# Finding the strain along [100] under uniaxial stress that gives SiGe3O8 (Immm) the wanted volume per atom

Task: find the strain along [100] under uniaxial stress at which the volume per atom of SiGe3O8 (Immm) reaches 9.05 Å³, within 0.01 Å³. We answer this with PET-OMat-S+D3(BJ) calculations in UPET. Pick the setting from this list: -3.6, -2.4, -1.2 and 0 %. Other values cannot be run.

First we calculate at 0 %. This gives 9.15 Å³. The value so far is too high. Since stretching a crystal usually gives it more volume, we move to −2.4 %. It gives 9.09 Å³. From the last two runs, a straight line points to about −4.0 %. We use −3.6 %, the nearest available setting. The result is 9.05 Å³. This is close enough to 9.05 Å³. We stop after three runs.